Target: a transverse speed of sound of 6.245 km/s, within 0.100 km/s, from a pool of 9 crystals that contain scandium. Each run covers one candidate, using PET-OMat-S+D3(BJ) in UPET. The candidates and their known mean atomic masses are as follows.

```
candidate           mean atomic mass (u)
ScAlN2 (Pmmn)                         25
CaYScTe2Se2 (P2/m)                    84
ScCd2CuS4 (I-42m)                     58
Sc6GaIn2N9 (P-31m)                    39
LaScSe3 (Pnma)                        84
Sc4InN5 (I4/m)                        36
Y2ScGaN4 (C2/m)                       44
Sc2Al2InN5 (R-3m)                     33
Sc2AlIn2N5 (R3m)                      42
```

The choice is guided by earlier results for crystals that contain scandium: where the mean atomic mass is higher, the transverse speed of sound is mostly lower.

For Sc4InN5, the first candidate, the result is 5.143 km/s.

Since the result falls short, the next pick has a lower mean atomic mass: ScAlN2 at 25 u, yielding 6.183 km/s.

That matches the target of 6.245 km/s, and the search among crystals stops here.